Which of 9 crystals of the CdI2 type has a Young's modulus of 115 GPa, within 1 GPa? The Young's modulus is calculated with PET-MAD-S 1.6+D3(BJ) in UPET 0.3.1, one candidate at a time.

The mean nearest-neighbour distance of each candidate, taken from earlier calculations, is listed below.

| candidate | mean nearest-neighbour distance (Å) |
|---|---|
| PdO2 | 2.0117 |
| HfSe2 | 2.6633 |
| SnSe2 | 2.7121 |
| CaCl2 | 2.7399 |
| HfS2 | 2.5408 |
| SnS2 | 2.5704 |
| SiSe2 | 2.4590 |
| ZrSe2 | 2.6886 |
| MgCl2 | 2.4967 |

For crystals of the CdI2 type, a larger mean nearest-neighbour distance has mostly been found together with a lower Young's modulus in earlier results. The next candidate was selected on this basis. First run, MgCl2: Young's modulus 39 GPa. To raise the value, PdO2 is calculated (mean nearest-neighbour distance 2.0117 Å, smaller): 115 GPa. Result accepted: PdO2, with 115 GPa against a target of 115 GPa, after two runs in all.